**Which of the crystals of space group P-3m1 meets the density of states near the Fermi level requirement**

Among 9 crystals of space group P-3m1, we look for one whose density of states near the Fermi level equals 0.928 states/eV per atom within 0.020 states/eV per atom. The unnamed code calculates the density of states near the Fermi level at the LDA level for one candidate at a time.

The table below lists the volume per atom of each candidate from earlier calculations.

| candidate | volume per atom (Å³) |
|---|---|
| Ru2W | 14.18 |
| Co2RuSi6 | 12.96 |
| Ag2GePbO4 | 14.55 |
| AlNi2 | 10.83 |
| InBN2 | 12.19 |
| WMo2 | 15.18 |
| TiMo3C2N2 | 9.75 |
| Nb2W | 16.40 |
| Ta2W | 16.49 |

For crystals of space group P-3m1, earlier results link a larger volume per atom to a higher density of states near the Fermi level in most cases, and the search follows this trend. The first calculation, for Co2RuSi6, returns a density of states near the Fermi level of 0.337 states/eV per atom. Below target. Next comes Ta2W, with a larger volume per atom (16.49 Å³), and the result is 0.934 states/eV per atom. That value meets the target, which identifies this crystal and ends the search.